My question here is which of 11 crystals of space group R3m reaches a band gap of 2.057 eV, with a tolerance of 0.200 eV. I answered it by calculating candidates one after another with G0W0@PBEsol in VASP. Before these calculations, I relaxed the structures with a different method, PBE. I list here the mean atomic mass of the candidates, a quantity already available for all of them.

| candidate | mean atomic mass (u) |
|---|---|
| Si3Sn | 51 |
| Zr2NiPtSn2 | 112 |
| ScTaPd2Pb2 | 142 |
| ScTaPd2Sn2 | 113 |
| ScTaPd2Ge2 | 97 |
| InAlN2 | 42 |
| Si6GeSn | 45 |
| GaAlN2 | 31 |
| Al4AsP3 | 34 |
| Al2O3 | 20 |
| CsNbO3 | 55 |

For crystals of space group R3m, previous results indicate that the band gap is mostly smaller when the mean atomic mass is higher. This tells me which candidate to take next.

A first calculation, for Si6GeSn, gives 0.512 eV. This is too low, so I turned to a crystal with a lower mean atomic mass: Al2O3, whose mean atomic mass is 20 u. It gives 6.378 eV. Too high. The next choice is therefore InAlN2, with a higher mean atomic mass of 42 u. Its result is 1.581 eV. A linear estimate from the last two results places the target near a mean atomic mass of 40 u. The closest remaining candidate is Al4AsP3 (34 u), which gives 2.035 eV. With this, I have found the crystal sought. The search took four runs.